Which of the crystals that contain indium reaches the wanted effective electron mass

This search goes through 9 crystals that contain indium until one reaches an effective electron mass of 0.203 mₑ within 0.006 mₑ. Calculations use SCAN in VASP, one candidate at a time. All calculations start from structures relaxed with PBEsol.

Previous calculations provide the band gap of every candidate, as listed below.

<table>
<tr><th>candidate</th><th>structure</th><th>band gap (eV)</th></tr>
<tr><td>YGa2InO6</td><td>P-3m1</td><td>2.428</td></tr>
<tr><td>MgAlInO4</td><td>R3m</td><td>3.200</td></tr>
<tr><td>ScIn3O6</td><td>R32</td><td>2.737</td></tr>
<tr><td>Al5InAs4P2</td><td>Pmm2</td><td>1.512</td></tr>
<tr><td>AlGa3In2N6</td><td>Cm</td><td>1.262</td></tr>
<tr><td>GaInSeS</td><td>Pmn2_1</td><td>1.233</td></tr>
<tr><td>LuGa2InO6</td><td>R3</td><td>3.149</td></tr>
<tr><td>AlIn2Sb2P</td><td>I-4m2</td><td>0.472</td></tr>
<tr><td>InBN2</td><td>P3m1</td><td>1.025</td></tr>
</table>

Earlier results for crystals that contain indium show that those with a larger band gap mostly have a larger effective electron mass. This guides the choice of the next candidate.

We start with Al5InAs4P2. Its effective electron mass comes out as 0.305 mₑ. Above the target, so the search turns to a smaller band gap. AlIn2Sb2P, at 0.472 eV, yields 0.046 mₑ. A linear estimate from the last two results points to a band gap near 1.102 eV. The closest remaining candidate is InBN2, at 1.025 eV, with a result of 0.190 mₑ. Joining the last two results by a straight line gives a band gap of about 1.075 eV. GaInSeS, with 1.233 eV, is nearest among those left and yields 0.231 mₑ. The search was aimed at 0.203 mₑ and is now closed without a result. Going by the results and the rule used to pick candidates, the band gap should lie between 1.025 eV and 1.233 eV. No untried candidate sits in that interval. The best approach came from InBN2, with 0.190 mₑ.